Ag4Bi (Ccce): setting the volume per atom by pressure

For Ag4Bi (Ccce), runs with PBE in VASP 6.6.1 search for the pressure that brings the volume per atom to 22.01 Å³, within 0.02 Å³. At settings other than 0, 0.5, 1 and 1.5 GPa, no runs can be done.

Starting at 0.5 GPa yields 21.86 Å³. The value so far is too low. Since pressure lowers the volume per atom, the next run moves to 0 GPa, which gives 22.02 Å³. The target of 22.01 Å³ is met within the tolerance, and the search is complete after two runs. Between the runs, an interpolation places exactly 22.01 Å³ at about 0.031 GPa.